We want to know at which biaxial strain in the (10-10) plane the density of Mg6ZnO7 (R-3m) comes to 4.16 g/cm³, allowing 0.01 g/cm³ either way. Rigid-ion Morse calculations in LAMMPS 22 Jul 2025 will tell us. Keep in mind that runs exist for -2.25, -1.5, -0.75 and 0 % only.

We start at 0 % and get 4.05 g/cm³. We move to -0.75 %, since the value so far is too low and stretching a crystal usually lowers its density. This run gives 4.09 g/cm³. Fitting a straight line through the last two runs gives about -2.06 % for the target. The next run is therefore at -2.25 %, the nearest available setting, and gives 4.18 g/cm³. The target lies between the results at -2.25 % and -0.75 %, so the next run is at -1.5 %, between the two. It gives 4.13 g/cm³. The target of 4.16 g/cm³ sits between the results for -2.25 % and -1.5 %, but no setting lies between these two, and neither result is within the tolerance. The closest is -2.25 %, with 4.18 g/cm³. A straight line through both results hits the target at about -1.95 %.

All runs so far are summarised below, listed in the order in which they were made.

```
strain (%)  density (g/cm³)
0                      4.05
-0.75                  4.09
-2.25                  4.18
-1.5                   4.13
```